**The minimum direct gap of ZnS (R3m) as a function of strain along [1-100] under uniaxial stress**

The question is at which strain along [1-100] under uniaxial stress the minimum direct gap of ZnS (R3m) reaches 4.00 eV, within 0.01 eV. Calculations with DSH in the unnamed plane-wave code answer it. Before these calculations, the geometries were relaxed with r2SCAN. Calculations are available only at -4.5, -3, -1.5 and 0 %, so the answer must be chosen from these settings.

Starting at 0 % gives 4.06 eV. The value from the first run, made at a limiting setting, exceeds the target. The search therefore continues on the only side left, where -1.5 % gives 4.01 eV. The result is within the tolerance, which ends the search after two runs.